### Searching among crystals that contain magnesium for a given mean nearest-neighbour distance

To find a mean nearest-neighbour distance of 3.20 Å, within 0.05 Å, among 14 crystals that contain magnesium, we calculate the mean nearest-neighbour distance of single candidates in turn, with MACE-MPA-0 in MACE.

We start from the mean atomic mass of the candidates, known in advance and given in the following table.

```
candidate          mean atomic mass (u)
MgSiN2 (I-42d)                     20.1
Mg5TeSeS3 (Imm2)                   42.4
MgZn2TeS2 (Imm2)                   57.8
MgGa3InCdO8 (R3m)                  42.0
MgCd3Se3S (R3m)                    78.8
Mg2In3As3 (P4mm)                   77.2
Mg14InSb (P-6m2)                   36.1
MgZn3O4 (P4/mmm)                   35.6
MgZn2CdO4 (Amm2)                   41.4
Mg3ZnO4 (Pm-3m)                    25.3
CsMgI3 (P6_3/mmc)                 107.6
MgAl2S4 (spinel)                   29.5
Mg3Cu8Pd (P-4m2)                   57.3
Mg3Zn5SeS7 (P3m1)                  44.0
```

A useful guide comes from earlier results for crystals that contain magnesium. Those with a higher mean atomic mass mostly have a larger mean nearest-neighbour distance, so we pick candidates with this in mind. We begin with MgZn3O4, for which the calculation gives 2.15 Å. This is too low, so we turn to a crystal with a higher mean atomic mass: MgCd3Se3S, whose mean atomic mass is 78.8 u. It gives 2.62 Å. We fall short of the target, so the next candidate is CsMgI3, with a higher mean atomic mass of 107.6 u. Its result is 3.19 Å. This is the crystal we were looking for, and the search ends here after three runs.